### Target formation energy in crystals that contain hafnium: candidate search

Among 12 crystals that contain hafnium, one with a formation energy of −3.1449 eV/atom ± 0.1000 eV/atom is sought. Each candidate is calculated in turn, using r2SCAN in VASP 6.6.1.

The table below lists the mean nearest-neighbour distance of every candidate, taken from earlier calculations.

| candidate | mean nearest-neighbour distance (Å) |
|---|---|
| HfTaSi (Ima2) | 2.6508 |
| HfSiO4 (P-3m1) | 1.7351 |
| Hf2TaWC4 (C2/m) | 2.2355 |
| HfMoAs2O2 (C2/m) | 2.1516 |
| Hf3Si3As8 (C2) | 2.4482 |
| HfSnO4 (R-3m) | 2.1740 |
| BaCaHf2O6 (I-42m) | 2.1846 |
| HfTiO4 (I-4m2) | 1.9832 |
| Hf2NiPt5Si8 (Pm) | 2.4505 |
| HfSi5N8 (I-4) | 1.7537 |
| Hf5P3CN (Cm) | 2.3267 |
| ZrHfSnO6 (P3m1) | 2.1848 |

Among crystals that contain hafnium, a larger mean nearest-neighbour distance mostly goes with a higher formation energy, according to earlier results. The search uses this.

The search begins with Hf2TaWC4, which gives −0.7850 eV/atom. A candidate with a smaller mean nearest-neighbour distance should bring the value down. The next one is HfSiO4, whose mean nearest-neighbour distance is 1.7351 Å, and it gives −3.1373 eV/atom. This crystal satisfies the search for −3.1449 eV/atom. Total: two runs.